## Adjustment of biaxial strain in the (0001) plane to reach a prescribed volume per atom for GeSnSe4 (P-3m1)

Sought is the biaxial strain in the (0001) plane at which GeSnSe4 (P-3m1) has a volume per atom of 23.814 Å³, within 0.030 Å³. Calculations with PBE+D3(BJ) in VASP 6.6.1 are used. Only -1, 0, +1 and +2 % are supported as settings for new runs.

A first run is made at +1 %, giving 23.871 Å³.

It is known that stretching a crystal usually gives it more volume. With the current value too high, -1 % was therefore chosen next, and 23.652 Å³ was obtained.

Since the target falls between the values at -1 % and +1 %, a run at 0 % follows, yielding 23.744 Å³.

The target of 23.814 Å³ is bracketed by the adjacent settings 0 % and +1 %, neither of which is close enough. The best available result is therefore 23.871 Å³, from +1 %. A straight line between the two results reaches 23.814 Å³ at approximately +0.6 %.